I want to know at which strain along [001] under uniaxial stress the uniaxial stress of Na2Se (antifluorite) comes to 0.637 GPa, within 0.100 GPa. To find out, I run PBEsol calculations in GPAW. I can only run the calculation at the following settings: -3, -1.5, +1.5 and +3 %.

I begin at −1.5 %, which gives −0.583 GPa. My result is too low at this point. Since more stretching needs more tensile stress, the next setting should be +1.5 %. It gives 0.583 GPa. The result is close enough to the target, so I end the search after two runs.